Among 12 crystals of two elements, the search looks for a density of 7.97 g/cm³, within 0.20 g/cm³. Each candidate receives its own calculation with r2SCAN in VASP 6.6.1. The following table lists the mean atomic mass of each candidate, which is already known.

| candidate | structure | mean atomic mass (u) |
|---|---|---|
| TiMo2 | cubic Laves | 80 |
| Ti3Au | Cu3Au type | 85 |
| YFe3 | R-3m | 64 |
| Pd2Si | Pnnm | 80 |
| CaGe2 | I4/mmm | 62 |
| DyP | rock salt | 97 |
| Ge7Sn | P-43m | 78 |
| PdGe | NiAs type | 90 |
| Ta3Mo5 | Pmmm | 128 |
| Cd7Ag | Fm-3m | 112 |
| MgTl | CsCl type | 114 |
| Pd2Mo | Immm | 103 |

For crystals of two elements, earlier results link a higher mean atomic mass to a higher density in most cases. The choice of the next candidate follows this trend. Pd2Mo comes first and gives 11.50 g/cm³. Too high. A candidate with a lower mean atomic mass follows, namely Ge7Sn at 78 u, and yields 5.34 g/cm³. A straight line through the last two results reaches the target at a mean atomic mass near 89 u. Nearest among those left is PdGe (90 u), with a result of 8.82 g/cm³. A straight line through the last two results puts the target at a mean atomic mass of about 87 u. Among the remaining candidates, Ti3Au comes nearest (85 u) and gives 8.47 g/cm³. The value is too high, so TiMo2, with a lower mean atomic mass of 80 u, comes next and gives 7.88 g/cm³. This crystal is the one the search looks for, so the search stops here.